### Screening crystals that contain gallium for a given band gap

The task is to find, among 13 crystals that contain gallium, one whose band gap is 0.865 eV to within 0.060 eV. Each candidate is calculated in turn with vdW-DF-C09 in SIESTA 5.4.2.

From earlier calculations we already know the volume per atom of every candidate. These values are collected in the following table.

| candidate | volume per atom (Å³) |
|---|---|
| GaInAs2 (P-4m2) | 26.084 |
| GaP (zinc blende) | 20.725 |
| SrGaGeH (P3m1) | 18.913 |
| AlGa2P3 (Imm2) | 20.759 |
| GaInN2 (P3m1) | 13.759 |
| LuGaO3 (cubic perovskite) | 10.890 |
| GaSbTe3 (R3m) | 29.110 |
| GaIn4As5 (I-4) | 27.672 |
| Ga2InP3 (R3) | 22.412 |
| Ga7As3P4 (R3m) | 21.802 |
| GaInTe2 (P-6m2) | 32.733 |
| Ga2Ge2Se5 (P-3m1) | 22.017 |
| GaSe (P6_3mc) | 24.827 |

Earlier results for crystals that contain gallium suggest a trend: a larger volume per atom usually comes with a smaller band gap. The choice of candidates follows this trend.

1. For LuGaO3, our first candidate, the calculation gives 2.950 eV.
2. The result is above the target, so the next candidate should have a larger volume per atom. We take GaSe, whose volume per atom is 24.827 Å³, and get 0.736 eV.
3. Drawing a straight line through the two latest results, we expect the target at a volume per atom of about 24.015 Å³. We take Ga2InP3, at 22.412 Å³, and obtain 0.828 eV.

That is within the tolerance, so this crystal is the one we wanted.